## Which of the films that contain oxygen meets the electron affinity requirement

The task is to find which of 12 films that contain oxygen has an electron affinity of 3.7 eV, within 0.2 eV. We calculate the electron affinity one candidate at a time with PBE in SIESTA.

Earlier calculations give the mean nearest-neighbour distance of each candidate, as listed below.

\begin{tabular}{lrrr}
\hline
candidate & crystal structure & film & mean nearest-neighbour distance (Å) \\
\hline
HfTiO4(100) & P-42\_1m & 7.1 Å & 1.919 \\
LaAlCu2O4(11-20) & – & 8 Å, Al at the surface & 1.938 \\
Na2O(111) & antifluorite & 19.2 Å & 2.436 \\
HfO2(001) & I4\_1/amd & 7.9 Å & 2.074 \\
In2Si2O7(110) & C2/m & 10.5 Å & 1.750 \\
Sc2O3(0001) & – & 7 Å, O at the surface & 2.031 \\
YOF(0001) & R-3m & 18.8 Å & 2.330 \\
SiO2(0001) & P3\_221 & 10.9 Å & 1.618 \\
Mg2CdO3(110) & I4/mmm & 4.4 Å & 2.143 \\
Sr2HfO4(010) & Pbam & 5.2 Å & 2.167 \\
MgZn2O3(001) & Immm & 18.0 Å & 2.115 \\
Li2AlGaO4(010) & C2/m & 5.8 Å & 1.897 \\
\hline
\end{tabular}

Earlier results for films that contain oxygen show that a larger mean nearest-neighbour distance mostly goes with a smaller electron affinity. This guides the choice of the next candidate.

The first calculation, for Sr2HfO4(010), returns an electron affinity of 0.9 eV. That is too low, so the next candidate has a smaller mean nearest-neighbour distance: SiO2(0001), at 1.618 Å. It gives 4.7 eV. Fitting a straight line to the last two points gives a mean nearest-neighbour distance of roughly 1.762 Å. Of the remaining crystals, In2Si2O7(110) comes closest at 1.750 Å. It yields 5.3 eV. In2Si2O7(110) breaks the rule of thumb and moves the value away from the target. Other factors besides mean nearest-neighbour distance clearly matter, so the search proceeds. To bring the value down, we pick a crystal with a larger mean nearest-neighbour distance, Sc2O3(0001) at 2.031 Å. It gives 3.6 eV. That value meets the target, which identifies this crystal and ends the search.